We want to find, among 12 crystals of space group I-4, one whose effective hole mass is 0.052 mₑ to within 0.010 mₑ. Each candidate is calculated in turn with PBEsol+D3 in SIESTA. Below is the band gap of every candidate as obtained in earlier calculations.

| candidate | band gap (eV) |
|---|---|
| ZnCdSi2As4 | 1.00 |
| Zn5Te4Se | 1.36 |
| MgCdGe2P4 | 1.39 |
| AlGaCu2Te4 | 0.81 |
| Ga5Sb4P | 0.33 |
| In2HgSe4 | 0.49 |
| Cd5Te4Se | 0.78 |
| In2HgTe4 | 0.51 |
| Mg5Te4Se | 2.51 |
| GaAg2BTe4 | 0.97 |
| Al2AgAuS4 | 1.55 |
| In2HgS4 | 1.10 |

Since earlier results for crystals of space group I-4 show that those with a larger band gap mostly have a larger effective hole mass, we let the band gap guide which candidate comes next.

The first candidate is In2HgTe4, and its effective hole mass comes out as 0.110 mₑ. That is too high, so a crystal with a smaller band gap is next: Ga5Sb4P, whose band gap is 0.33 eV. It gives 0.055 mₑ. This crystal therefore fulfils the search, which ends after two runs.